## Search over biaxial strain in the (001) plane for a chosen density of NaYBi6 (P4/mmm)

The aim was to find the biaxial strain in the (001) plane at which the density of NaYBi6 (P4/mmm) reached 9.968 g/cm³, within 0.010 g/cm³. This was determined by calculations with PBEsol in VASP 6.6.1. The available settings were limited to -3, -2, -1 and 0 %, and no runs were made at other values.

The run at 0 % came first and gave 9.759 g/cm³. It was known that stretching a crystal usually lowers its density. As the value was too low, −2 % was chosen next, and it gave 9.892 g/cm³. A linear estimate from the last two runs gave about −3.1 %, and the calculation was therefore made at −3 %, the nearest setting, yielding 9.973 g/cm³. This met the tolerance, and the search stopped after three runs.